Goal: find, among 11 crystals that contain aluminium, a crystal whose formation energy is -0.4735 eV/atom within 0.0500 eV/atom. Calculations use PBEsol in SIESTA, one candidate at a time.

Candidates and their known mean atomic mass:

| candidate | mean atomic mass (u) |
|---|---|
| ZrVAl6 (P4/mmm) | 38.0 |
| Zn3Al (P6_3/mmc) | 55.8 |
| Al3CuP2Se2 (P-4m2) | 45.5 |
| AlTlH4 (I4/mcm) | 39.2 |
| Al3Ga3Sb5P (P3m1) | 77.5 |
| AlGa2N3 (Cm) | 34.7 |
| AlCuSO (R3m) | 34.6 |
| ScAl4GaN6 (P3m1) | 25.6 |
| GaAlN2 (Cm) | 31.2 |
| AlGaInP3 (Pmm2) | 50.7 |
| Al2Ge3 (Fmmm) | 54.4 |

Guiding the choice: in earlier results for crystals that contain aluminium, those with a higher mean atomic mass mostly had a higher formation energy.

A first calculation on Al2Ge3 returns 0.1595 eV/atom.

Above target, so the next pick is ZrVAl6, whose mean atomic mass, 38.0 u, is lower. Result: -0.3120 eV/atom.

The two most recent results, joined by a straight line, point to a mean atomic mass of roughly 32.4 u. GaAlN2, with 31.2 u, is the nearest remaining candidate, and its calculation gave -1.1915 eV/atom.

The linear estimate from the last two results is a mean atomic mass of about 36.8 u. Of the crystals left, AlGa2N3, at 34.7 u, is nearest, and it gives -1.0421 eV/atom.

Result of this search: none. From the four runs and the rule that steered them, the wanted crystal should have a mean atomic mass of at least 34.7 u and at most 38.0 u. Checking the untried candidates turned up none in that range. Of the results obtained, the closest was ZrVAl6's, -0.3120 eV/atom.